**Tuning the volume per atom of Ga2SeS2 (Cc) by share of S replaced by Te**

The aim is to find the share of S replaced by Te that brings the volume per atom of Ga2SeS2 (Cc) to 27.472 Å³, within 0.300 Å³. Each run is a PBEsol calculation in GPAW 26.7.0. For reference, the available settings are 0, 25, 50, 75 and 100 %, and no others.

Starting at 100 %, the calculation gives 28.942 Å³. A value above the target at the outermost setting leaves settings on one side only. The next, 50 %, yields 25.453 Å³. A linear estimate based on the two most recent runs points to about 79 %. Running at the nearest setting, 75 %, gives 27.286 Å³. The value is now close enough to 27.472 Å³, and the search ends after three runs.

For reference, the runs above are collected below in the order they were made.

```
share replaced (%)  volume per atom (Å³)
100                               28.942
50                                25.453
75                                27.286
```